The question is at which share of Ti replaced by Pd the lattice parameter a of TiO2 (I4_1/amd) reaches 3.834 Å, within 0.003 Å. It is answered by r2SCAN+rVV10+SOC calculations in the unnamed code. Runs can be performed at the following settings only: 0, 5.56, 10 and 25 %.

At 0 %, a value of 3.775 Å is found in the first run.
Too low a value was returned by the first run, made at an extreme setting. This left settings on a single side, of which 5.56 % was taken next. It gave 3.788 Å.
The last two runs are joined by a straight line, which meets the target at about 25.2 %. The nearest setting, 25 %, gives 3.834 Å.
Since the tolerance is satisfied, the search stops at this point, after three runs.